## Search over strain along [111] under uniaxial stress for a set transverse strain in BaZrO3 (cubic perovskite)

For BaZrO3 (cubic perovskite), the strain along [111] under uniaxial stress is varied until the transverse strain comes within 0.06 % of 0.55 %. All runs use PBEsol in ABINIT. Runs are available only at -2, -1, +1 and +2 %.

First run: 0.28 % at -1 %. A value that is too low calls for a change of setting. It is known that a crystal that is stretched in one direction usually shrinks across it. This points to -2 %. With -2 %, the value is 0.56 %. The result meets the target within the tolerance. No further runs are needed.